# Finding the strain along [100] under uniaxial stress at which W2MoSi6 (C222) reaches a given density

The question is at which strain along [100] under uniaxial stress the density of W2MoSi6 (C222) reaches 8.472 g/cm³, within 0.006 g/cm³. I answered it with PBE calculations in GPAW 26.7.0. The available settings for runs are 0, +0.8, +1.6 and +2.4 %, and no others.

The first setting is +2.4 %. The result is 8.433 g/cm³.

The value so far is too low. Since stretching a crystal usually lowers its density, the next run was +0.8 %, which gave 8.518 g/cm³.

A linear estimate through the last two runs gives about +1.67 %. +1.6 % is the nearest setting there, with 8.475 g/cm³.

That is within the tolerance of the target, so the search ends here.

The runs above, in the order they were done:

| strain (%) | density (g/cm³) |
|---|---|
| 2.4 | 8.433 |
| 0.8 | 8.518 |
| 1.6 | 8.475 |